Suppose we want the transverse strain of MgZn2CdO4 (R3m) to be 0.4 %, give or take 0.1 %. What strain along [0001] under uniaxial stress is needed? Calculations with PBEsol, using VASP, will tell us. We are limited to a fixed set of settings here, namely -2, -1, +1 and +2 %, so no other values can be chosen.

Starting at +2 %, we obtain −0.6 %.

At the moment the value is too low. It helps to recall that a crystal that is stretched in one direction usually shrinks across it. Following this, we choose +1 %, and the result is −0.3 %.

Fitting a straight line to the last two runs puts the target at about −1.3 %. Running at the nearest available setting, −1 %, we obtain 0.3 %.

This is near enough to 0.4 %, so we stop after three runs.